Crystals that contain scandium screened for a target effective hole mass

Task: among 15 crystals that contain scandium, find one with an effective hole mass of 2.40 mₑ ± 0.08 mₑ. Candidates are calculated one by one with PBE in CP2K 2026.2. Geometries: relaxed earlier with PBEsol. Earlier calculations give the band gap of all candidates. They are collected in the following table.

```json
[
  {"candidate": "ScGa3O6", "structure": "R3", "band gap (eV)": 3.321},
  {"candidate": "Sc4InN5", "structure": "C2/m", "band gap (eV)": 0.736},
  {"candidate": "Sc6Al3GaB2N12", "structure": "P31m", "band gap (eV)": 2.263},
  {"candidate": "ScAl2InO6", "structure": "I-42m", "band gap (eV)": 1.802},
  {"candidate": "ScTaPb2O6", "structure": "Imm2", "band gap (eV)": 2.761},
  {"candidate": "LaScZnO4", "structure": "I4mm", "band gap (eV)": 0.445},
  {"candidate": "Sc6AlInN8", "structure": "Cm", "band gap (eV)": 0.516},
  {"candidate": "Sc2InB2N5", "structure": "R-3m", "band gap (eV)": 0.469},
  {"candidate": "YSc3AlInN6", "structure": "Cm", "band gap (eV)": 0.885},
  {"candidate": "MgSc2O4", "structure": "I4/mmm", "band gap (eV)": 2.498},
  {"candidate": "MgSc2ZrO6", "structure": "P2_1/c", "band gap (eV)": 3.847},
  {"candidate": "Sc2ReO5", "structure": "P4/n", "band gap (eV)": 0.629},
  {"candidate": "LaScCdO4", "structure": "I4mm", "band gap (eV)": 0.842},
  {"candidate": "Sc2Al5InO12", "structure": "R3", "band gap (eV)": 4.259},
  {"candidate": "YScNb2O8", "structure": "P2", "band gap (eV)": 3.407}
]
```

Earlier results for crystals that contain scandium show that those with a larger band gap mostly have a larger effective hole mass. This trend, which holds for crystals that contain scandium, was used to guide the choice. Sc2InB2N5 is calculated first: 0.61 mₑ. Below target, hence a candidate with a larger band gap: YScNb2O8 (band gap 3.407 eV) gives 2.43 mₑ. The crystal sought is therefore this one. No further candidates were examined.